For Ge2SnPb5C4 (P3m1), we search for the pressure that brings the lattice parameter c to 21.62 Å. A result within 0.01 Å counts as a match. The method is LDA, and the program is CP2K. Only the following settings are possible for the runs: 0, 0.5, 1 and 2 GPa.

At 0 GPa, the first run gives 21.72 Å.

The result was too high, so the setting had to change. From physics, pressure usually shortens the lattice parameters. This points to 1 GPa, which gave 21.62 Å. That is close enough to the target of 21.62 Å. The search stops here.